# Minimum direct gap of ZnSiN2 (Pna2_1) as a function of thickness of a film with (010) faces

We search for the thickness of a film with (010) faces that brings the minimum direct gap of ZnSiN2 (Pna2_1) to 4.011 eV ± 0.006 eV, using HSE06@PBE in GPAW. The crystal structures had been relaxed with PBE before these calculations. Calculations are available only at 6.3, 9.5, 12.6 and 15.8 Å.

At 15.8 Å, the first calculation yields 4.152 eV. Too high a value from the first run, made at the outermost setting, leaves one side to search. Running 9.5 Å next yields 4.024 eV. The change was in the right direction but too small, so the next run is at 6.3 Å. It gives 4.010 eV. This is within the tolerance, so the search ends after three runs.

The runs, in the order in which they were made:

| thickness (Å) | minimum direct gap (eV) |
|---|---|
| 15.8 | 4.152 |
| 9.5 | 4.024 |
| 6.3 | 4.010 |